### Finding the thickness of a hydrogen-capped film with (0001) faces at which Si (P6_3/mmc) reaches a target minimum direct gap

The aim of this numerical experiment is to find the thickness of a hydrogen-capped film with (0001) faces at which the minimum direct gap of Si (P6_3/mmc) reaches 1.40 eV, within 0.03 eV, using PBE calculations in GPAW 26.7.0. All calculations start from crystal structures that had been relaxed beforehand with PBEsol. Runs are available at 6.3, 9.5, 12.6 and 15.8 Å and at no other setting.

At 6.3 Å, the starting point of the search, the result is 1.82 eV.

With the first run placed at the outermost setting and its result above the target, every remaining candidate lies on one side. The next step is 12.6 Å, and it gives 1.40 eV. This lies within the tolerance around the target of 1.40 eV, so the search ends here after two runs.